# Searching among point defects in crystals that contain oxygen for a target change in volume per atom

The question is which of 14 point defects in crystals that contain oxygen reaches a change in volume per atom of 10.2 %, to within 0.6 %. Each candidate is calculated in turn using HSE06 in VASP.

Earlier calculations provide the distance to the site's neighbours of each candidate, as listed below.

```json
[
  {"candidate": "Sc2Si2O7", "crystal structure": "C2/m", "defect": "Y-doped, cell of 33 atoms", "mean distance to neighbours (Å)": 2.2790},
  {"candidate": "KZn2BBr2O3", "crystal structure": "R32", "defect": "Cd-doped, cell of 63 atoms", "mean distance to neighbours (Å)": 2.1764},
  {"candidate": "BaSnO3", "crystal structure": "cubic perovskite", "defect": "16.7% S", "mean distance to neighbours (Å)": 2.4578},
  {"candidate": "YGaO3", "crystal structure": "P6_3cm", "defect": "Al-doped, cell of 30 atoms", "mean distance to neighbours (Å)": 1.8997},
  {"candidate": "BaTiO3", "crystal structure": "R3m", "defect": "25% Si", "mean distance to neighbours (Å)": 2.0872},
  {"candidate": "CuScO2", "crystal structure": "P6_3/mmc", "defect": "Y-doped, cell of 32 atoms", "mean distance to neighbours (Å)": 2.2289},
  {"candidate": "In2Ge2O7", "crystal structure": "C2/m", "defect": "25% Si", "mean distance to neighbours (Å)": 1.6369},
  {"candidate": "Ba5Ta4O15", "crystal structure": "P-3m1", "defect": "As-doped, cell of 24 atoms", "mean distance to neighbours (Å)": 2.6008},
  {"candidate": "PbTiO3", "crystal structure": "P4mm", "defect": "25% V", "mean distance to neighbours (Å)": 1.9043},
  {"candidate": "ZnO", "crystal structure": "zinc blende", "defect": "12.5% H", "mean distance to neighbours (Å)": 2.0528},
  {"candidate": "SiSn6O8", "crystal structure": "F-43m", "defect": "16.7% Ge", "mean distance to neighbours (Å)": 1.8670},
  {"candidate": "AlAgO2", "crystal structure": "P6_3/mmc", "defect": "In-doped, cell of 32 atoms", "mean distance to neighbours (Å)": 2.0999},
  {"candidate": "SiO2", "crystal structure": "rutile", "defect": "12.5% H", "mean distance to neighbours (Å)": 1.9227},
  {"candidate": "SnO2", "crystal structure": "rutile", "defect": "12.5% Se", "mean distance to neighbours (Å)": 2.4856}
]
```

The next candidate was chosen using a trend from earlier results for point defects in crystals that contain oxygen: a larger distance to the site's neighbours mostly goes with a larger change in volume per atom.

We start with Cd-doped KZn2BBr2O3, which gives a change in volume per atom of 1.3 %. This is too low, so a crystal with a larger distance to the site's neighbours is next: As-doped Ba5Ta4O15, whose distance to the site's neighbours is 2.6008 Å. It gives 10.2 %. This is within the tolerance, and the search ended after two runs with this crystal.